We search for the pressure that brings the density of states near the Fermi level of Sc (hcp) to 1.782 states/eV per atom. The tolerance is 0.010 states/eV per atom. All runs use r2SCAN in Quantum ESPRESSO. The crystal structures were relaxed beforehand with PBEsol. We can run at 0, 2, 4 and 6 GPa. No other settings are possible.

A run at 0 GPa comes first. It gives 1.808 states/eV per atom.

The first run sat at the edge of the available settings. Its value came out too high. All remaining candidates lie on one side, and 2 GPa is next. It yields 1.743 states/eV per atom. No setting meets the target. The results for the neighbours 0 GPa and 2 GPa bracket 1.782 states/eV per atom, but both miss the tolerance. The nearest is 0 GPa, at 1.808 states/eV per atom. Linear interpolation puts the target near 0.8 GPa.